Determination of the biaxial strain in the (11-20) plane at which K3Li3AsP (R3m) attains a specified strain normal to the plane

The aim is to find the biaxial strain in the (11-20) plane at which K3Li3AsP (R3m) has a strain normal to the plane of 0.5 %, to within 0.1 %. Calculations were performed with PBEsol using GPAW. Results exist for the settings -1.5, -0.75, +0.75 and +1.5 % only. Intermediate settings were not computed.

Starting at +0.75 %, the value obtained is -0.5 %. As a crystal that is stretched in a plane usually gets thinner across it, and the value obtained so far was too low, the search continued with -1.5 %. The result was 1.0 %. A linear estimate from the last two results places the target near -0.75 %. The closest setting, -0.75 %, gives 0.5 %. The result is close enough to 0.5 %, so no further runs are needed. The search took three runs.